# Finding the pressure at which Li5Cl2F3 (R-3m) attains a target lattice parameter a

Calculations with VASP at the r2SCAN level were used to find the pressure for which the lattice parameter a of Li5Cl2F3 (R-3m) lies within 0.004 Å of 3.197 Å. Only a fixed set of settings could be run, namely 0, 1.5, 3 and 6 GPa.

The first run, at 1.5 GPa, gave 3.169 Å. The last result was too low, and because pressure usually shortens the lattice parameters, the following run used 0 GPa. It returned 3.194 Å. With this value inside the tolerance, I ended the search, having made two runs.